At which strain along [001] under uniaxial stress does the band gap of ZnSiO3 (Cm) come to 1.123 eV, within 0.002 eV? This is determined with PBE+D3 in SIESTA. The geometries were taken from an earlier relaxation with PBEsol. Calculations are available for -2, -1, 0, +1 and +2 % only.

A first run at −2 % gives 1.017 eV. The first run was made at the extreme setting and gave a value that is too low, so only settings on one side remain. The next run, at 0 %, gives 1.101 eV. The change was in the right direction but too small. A run further on, at +1 %, gives 1.119 eV. The direction was correct, though the target was not yet reached. At +2 %, further along, 1.129 eV is obtained. Neither +1 % nor +2 %, adjacent among the available settings, gives a result within the tolerance, although the target of 1.123 eV lies between them. The closest result, 1.119 eV, is obtained for +1 %. The target would be reached at about +1.4 % on a linear estimate.

The complete sequence of runs is given in the table below.

| strain (%) | band gap (eV) |
|---|---|
| −2 | 1.017 |
| 0 | 1.101 |
| 1 | 1.119 |
| 2 | 1.129 |